**Locating a crystal with a given maximum atomic spin moment among crystals that contain neodymium**

Using PBE in VASP 6.6.1, we calculate the maximum atomic spin moment of 11 crystals that contain neodymium one at a time until one comes to 2.90 μB, within 0.01 μB. The mean nearest-neighbour distance of each candidate is known from earlier calculations and is listed below.

| candidate | structure | mean nearest-neighbour distance (Å) |
|---|---|---|
| NdGaGe | P-6m2 | 2.7349 |
| LiNd2AgAs4 | P-4m2 | 2.8111 |
| NdS | rock salt | 2.8912 |
| Ba2NdNbO6 | C2/m | 2.1947 |
| NdAlO3 | R-3c | 2.0074 |
| NdAuIrSi3 | P-6m2 | 2.6568 |
| NdCuO2 | R-3m | 1.9626 |
| NdBi2BrO4 | P4/mmm | 2.4503 |
| NdPtSn | P-62m | 2.9378 |
| Nd2SbO2 | I4/mmm | 2.5645 |
| NdNiAuSi3 | P-6m2 | 2.6000 |

For crystals that contain neodymium, previous results suggest that the maximum atomic spin moment is mostly larger where the mean nearest-neighbour distance is larger. The choice is guided by this. Our first choice is Ba2NdNbO6. Its maximum atomic spin moment is 2.80 μB. Since this falls short, we choose a candidate with a larger mean nearest-neighbour distance, namely NdBi2BrO4 (2.4503 Å). Its result is 2.81 μB. The value is below the target, so we turn to a crystal with a larger mean nearest-neighbour distance. For NdNiAuSi3, at 2.6000 Å, the result is 3.12 μB. Fitting a straight line to the last two results gives a mean nearest-neighbour distance of about 2.4938 Å for the target. The best match left is Nd2SbO2, with 2.5645 Å, and it gives 2.90 μB. This result is within the tolerance of the target value, so the search stops, having needed four runs.